### Formation energy across crystals that contain tantalum: looking for a match

Goal: among 12 crystals that contain tantalum, one with a formation energy of −0.7585 eV/atom, within 0.1000 eV/atom. I run RPBE in GPAW 26.7.0 on the candidates one after the other.

Earlier calculations give the following mean nearest-neighbour distances for the candidates:

```
candidate          mean nearest-neighbour distance (Å)
Ta2NbC3 (I4/mmm)                                  2.23
K2TaNbO6 (P4/mmm)                                 2.19
LaTaP2I2 (R-3m)                                   2.78
Ta3Fe (Fm-3m)                                     2.78
TaNbC2 (P4/mmm)                                   2.25
HfTa3C4 (Pm-3m)                                   2.27
TaAl4W (P4/mmm)                                   2.74
Ta2O5 (Cmmm)                                      1.96
Ta2O5 (I4/mmm)                                    1.93
TaRu (CsCl type)                                  2.76
TaC (rock salt)                                   2.25
TaC (zinc blende)                                 2.10
```

I go by a trend among crystals that contain tantalum: a larger mean nearest-neighbour distance usually comes with a higher formation energy. First run: Ta3Fe, with a formation energy of 0.0369 eV/atom. To bring the value down I chose TaAl4W, whose mean nearest-neighbour distance of 2.74 Å is smaller. Its result is −0.0089 eV/atom. The result is above the target, so I picked HfTa3C4, with a smaller mean nearest-neighbour distance of 2.27 Å. Result: −0.7447 eV/atom. Good enough: this crystal meets the target, and it took three runs.